## The band gap of crystals that contain aluminium and the search for a target value

For a set of 11 crystals that contain aluminium, the task is to find one with a band gap of 3.682 eV, within 0.080 eV. Candidates are calculated one by one with PBEsol+U in VASP 6.6.1.

The mean atomic mass is already known for each candidate and is listed in the table below.

| candidate | structure | mean atomic mass (u) |
|---|---|---|
| Al2CuAuS4 | I-4 | 55.34 |
| ZnAl3GaCdO8 | R3m | 32.60 |
| AlCuS2 | I-42d | 38.66 |
| LuScAl2O6 | P4/mmm | 36.99 |
| ScZnAlO4 | R3m | 28.76 |
| AlInCu2O4 | C2/m | 41.61 |
| Mg2AlCuTe4 | I-42m | 81.19 |
| AlGaCu2Se4 | I-4 | 67.46 |
| AlAuS2 | I-42d | 72.02 |
| AlCuO2 | P6_3/mmc | 30.63 |
| Zn2AlCuTe4 | I-42m | 91.46 |

The choice was guided by earlier results for crystals that contain aluminium, among which those with a higher mean atomic mass mostly have a smaller band gap.

1. The first calculation, for AlGaCu2Se4, gives 0.880 eV.
2. This is too low, so a crystal with a lower mean atomic mass is next: ScZnAlO4, whose mean atomic mass is 28.76 u. It gives 3.670 eV.

This is within the tolerance, and the search ended after two runs with this crystal.